Using LDA in the unnamed plane-wave code, we calculate the maximum zone-centre phonon frequency without LO shift of Ti2Fe4SnC (P4/mmm) at several settings of the pressure, looking for the one that gives 369.7 cm⁻¹ within 1.0 cm⁻¹. Runs are available at 0, 2.5, 5 and 10 GPa and at no other settings.

The first run, at 5 GPa, gives 380.7 cm⁻¹. That is too high. With one run we cannot yet tell which way to go, so we try 2.5 GPa next and get 375.6 cm⁻¹. A straight line through the last two runs reaches the target at about −0.4 GPa. The nearest available setting is 0 GPa, which gives 370.3 cm⁻¹. We are now close enough to the target of 369.7 cm⁻¹, and the search is complete after three runs.